**Tuning the mean nearest-neighbour distance of GaAlN2 (P3m1) through the thickness of a film with (11-20) faces**

The mean nearest-neighbour distance of GaAlN2 (P3m1) is to be brought to 1.8767 Å, within 0.0010 Å, by choosing the thickness of a film with (11-20) faces. Calculations use PBE in Quantum ESPRESSO 7.5. Only the settings 4.8, 6.3, 7.9 and 9.5 Å are available for calculation.

At 4.8 Å, the first run yields 1.8539 Å.
A value that is too low at the end of the range leaves only one direction open. This was the case for the first run. The next run used 7.9 Å. The calculation gave 1.8732 Å.
The target has not yet been reached in this direction. The next run is at 9.5 Å and gives 1.8773 Å.
This is within the tolerance. The search is complete.